Search among crystals of three elements for a target band gap

I looked among 10 crystals of three elements for a band gap of 2.143 eV, within 0.100 eV. The band gap was calculated for one candidate after another, with vdW-DF-cx in SIESTA 5.4.2. I already had the mean atomic mass for each candidate, as given below.

```json
[
  {"candidate": "In2SbN", "structure": "R3m", "mean atomic mass (u)": 91.35},
  {"candidate": "NaLi2Sb", "structure": "Heusler", "mean atomic mass (u)": 39.66},
  {"candidate": "Ni3Au3Sn2", "structure": "Amm2", "mean atomic mass (u)": 125.55},
  {"candidate": "Cs3TaO8", "structure": "I-42m", "mean atomic mass (u)": 58.97},
  {"candidate": "Co2AgIr", "structure": "P4/mmm", "mean atomic mass (u)": 104.49},
  {"candidate": "H2SeO3", "structure": "P1", "mean atomic mass (u)": 21.50},
  {"candidate": "Cs2PbO3", "structure": "Cmc2_1", "mean atomic mass (u)": 86.84},
  {"candidate": "Sc2AlN3", "structure": "I-4m2", "mean atomic mass (u)": 26.49},
  {"candidate": "Mg4Te3Se", "structure": "P3m1", "mean atomic mass (u)": 69.87},
  {"candidate": "HfPtTe4", "structure": "P2/m", "mean atomic mass (u)": 147.33}
]
```

For crystals of three elements, earlier results indicate that a higher mean atomic mass mostly goes with a smaller value of band gap, and I chose the candidates with this in mind.

For the first candidate, Co2AgIr, the band gap is 0.000 eV.

That is too low, so I turned next to a crystal with a lower mean atomic mass: NaLi2Sb, whose mean atomic mass is 39.66 u. It gives 0.809 eV.

The result lies below the target, so the next candidate was H2SeO3, with a lower mean atomic mass of 21.50 u. Its result is 3.767 eV.

A straight line through the last two results puts the target at a mean atomic mass of about 31.47 u. Of the remaining candidates, Sc2AlN3 comes nearest, at 26.49 u. It gives 2.066 eV.

I therefore take this crystal as the answer to the search, after four runs in total.